# Finding the strain along the line at right angles to a shortest lattice vector under uniaxial stress that gives BiSbTe2Se (single layer) the wanted electron affinity

For BiSbTe2Se (single layer), we search for the strain along the line at right angles to a shortest lattice vector under uniaxial stress that gives an electron affinity of 4.689 eV within 0.010 eV, calculating each setting with PBEsol in PySCF. Before the calculations, all structures were relaxed with a different method, PBE. Keep in mind that calculations are available only at 0, +0.8, +1.6 and +3.2 %, so the answer has to be one of these settings.

We start at 0 % and obtain 4.634 eV. A value that is too low at an extreme setting leaves only one direction open. Accordingly, +1.6 % was examined next, and it gave 4.744 eV.

A straight line through the last two runs reaches the target at about +0.80 %. The nearest available setting is +0.8 %, which gives 4.687 eV. That is close enough to the target of 4.689 eV, and the search ends after three runs.